Calculations with PBEsol in VASP are used to find the share of Ta replaced by Zr that gives TaC (rock salt) a density of 11.60 g/cm³, with a tolerance of 0.40 g/cm³. Runs are available at 0, 33.3, 66.7 and 100 % and at no intermediate or further settings.

The first run, at 100 %, gives 6.73 g/cm³. With the first run at the edge of the range giving too low a value, the search could only move in one direction. 66.7 % was therefore used next and gave 9.16 g/cm³. The straight line through the two most recent results crosses the target at about 33 %. At 33.3 %, the nearest setting available, the result is 11.80 g/cm³. This is within the tolerance, so the search ends after three runs.